Among 15 point defects in crystals that contain gallium, one with a maximum gap near the Fermi level of 3.76 eV, within 0.10 eV, is sought. Candidates are calculated one at a time with r2SCAN in VASP 6.6.1.

Values of distance to the site's neighbours for the candidates, taken from earlier calculations:

| candidate | crystal structure | defect | mean distance to neighbours (Å) |
|---|---|---|---|
| Al2GaAs3 | Imm2 | Cd-doped, cell of 30 atoms | 2.605 |
| Ga6SbAs5 | R3 | 10% Si | 2.397 |
| Ga4InP5 | R3m | 8.33% Zn | 2.369 |
| Al2Ga2InN5 | R3m | 6.67% O | 2.032 |
| Al5GaAs2P4 | Cm | 25% C | 2.029 |
| Al3Ga4As7 | R3m | Bi-doped, cell of 42 atoms | 2.650 |
| GaInAsP | R3m | Ge-doped, cell of 32 atoms | 2.442 |
| SrGa2Te4 | Cccm | 16.7% La | 3.413 |
| AlGa2InAs4 | Pm | Pb-doped, cell of 32 atoms | 2.755 |
| Sc2Ga2InN5 | R3m | Sn-doped, cell of 40 atoms | 2.200 |
| Al2Ga3As2P3 | Cm | Ge-doped, cell of 30 atoms | 2.446 |
| Mg2Al3GaO8 | Cm | Si-doped, cell of 28 atoms | 1.901 |
| Ga2TeS2 | I4_1md | Sn-doped, cell of 30 atoms | 2.682 |
| Al3GaBiSb3 | Pmm2 | Sn-doped, cell of 32 atoms | 2.866 |
| YGaO3 | P6_3cm | Ge-doped, cell of 30 atoms | 1.937 |

In earlier results for point defects in crystals that contain gallium, the maximum gap near the Fermi level is mostly smaller where the distance to the site's neighbours is larger. Candidates are chosen accordingly.

The search starts with Sn-doped Al3GaBiSb3, whose maximum gap near the Fermi level comes out as 0.68 eV.

This is too low, so a crystal with a smaller distance to the site's neighbours comes next: Si-doped Mg2Al3GaO8, with 1.901 Å. It gives 3.81 eV.

The value falls inside the tolerance, so the search stops with this crystal.